This search looks for the biaxial strain in the (010) plane at which the mean nearest-neighbour distance of Hf2SiSnO8 (Cmm2) equals 1.931 Å, with a tolerance of 0.001 Å. The calculations are done with MACE-MPA-0 in MACE. Runs can be performed at -1.5, -0.75, 0, +0.75 and +1.5 % and at no other settings.

At 0 %, the starting point, the result is 1.926 Å. So far the result is too low. It is known that stretching a crystal usually moves its atoms apart. The search therefore moves to +1.5 %, which gives 1.935 Å. A straight line through the last two runs reaches the target at about +0.83 %. The nearest available setting is +0.75 %, which gives 1.931 Å. With 1.931 Å at +0.75 %, the requirement is satisfied. In total, three runs were made.